## Selecting from crystals of three elements by their minimum direct gaps

This section searches 13 crystals of three elements for one with a minimum direct gap of 3.7 eV, to within 0.2 eV. Candidates are calculated one at a time with HSE06 in VASP. Structural relaxation had been carried out with PBEsol before the properties were calculated. Each candidate's mean atomic mass is known from the outset and is listed below.

| candidate | structure | mean atomic mass (u) |
|---|---|---|
| Mg4Se3S | P-43m | 45.8 |
| TiNiGe | half-Heusler | 59.7 |
| SiGe2Sn | P-4m2 | 73.0 |
| HfSiO4 | P2 | 45.1 |
| BiSbTe3 | C2 | 142.7 |
| BaPbCl6 | R-3m | 69.7 |
| InAgSe2 | P-4m2 | 95.2 |
| Mg3ZnO4 | Pm-3m | 25.3 |
| Ge2SiN4 | Imma | 32.8 |
| Sr2IN | R-3m | 79.0 |
| Zn2SeS | Pmn2_1 | 60.4 |
| CsS3Br | R3m | 61.8 |
| Ca3ZnF8 | Cmmm | 28.1 |

Earlier results for crystals of three elements indicate that a higher mean atomic mass mostly goes together with a smaller minimum direct gap. The choice of candidates was based on this.

1. The first candidate is InAgSe2, and its minimum direct gap comes out as 0.7 eV.
2. The value falls short of the target, and the search therefore moves to a lower mean atomic mass. For Zn2SeS, with a mean atomic mass of 60.4 u, the result is 2.8 eV.
3. A linear estimate from the two most recent results places the target near a mean atomic mass of 45.5 u. Among the crystals left, Mg4Se3S, with 45.8 u, is closest and yields 3.7 eV.

With this result the search is complete: this crystal is the one that was looked for, and it took three runs to find it.